Candidates come from a set of 12 films that contain oxygen, and PBE+D3(BJ) calculations in VASP 6.6.1 give the ionisation energy of each in turn until one reaches 5.79 eV, within 0.20 eV. Before these calculations, we relax all crystal structures with PBE.

For each candidate, earlier calculations supply the band gap, shown in the table that follows.

| candidate | crystal structure | film | band gap (eV) |
|---|---|---|---|
| ZnO(10-10) | wurtzite | 8.5 Å | 1.0 |
| GeO2(0001) | P3_121 | 13.4 Å | 3.2 |
| Al2O3(11-20) | R-3c | 4.8 Å | 2.9 |
| Cs2O(11-20) | R-3m | 8.5 Å | 0.6 |
| SiO2(110) | rutile | 9.0 Å | 3.5 |
| Si4SeO7(110) | – | 12 Å, Se at the surface | 2.7 |
| ZnAlInO4(11-20) | R3m | 8.2 Å | 1.6 |
| AlInO3(001) | C2/m | 17.6 Å | 1.0 |
| BaMgAg2O4(001) | – | 9 Å, Mg at the surface | 0.6 |
| Bi2TeO2(101) | I4/mmm | 11.5 Å | 0.6 |
| RbLaO2(11-20) | R-3m | 7.5 Å | 2.1 |
| NaAgO(110) | half-Heusler | 6.0 Å | 0.5 |

The choice follows a trend in earlier results for films that contain oxygen: where the band gap is larger, the ionisation energy is mostly higher as well.

The search begins with Bi2TeO2(101). Its ionisation energy comes out at 3.96 eV.

The result lies below the target. We move to a larger band gap and take ZnAlInO4(11-20) (1.6 eV), which yields 6.05 eV.

This is too high, so the next candidate has a smaller band gap: ZnO(10-10), at 1.0 eV. It gives 5.81 eV.

With this result, the crystal matches the target, and the search finishes.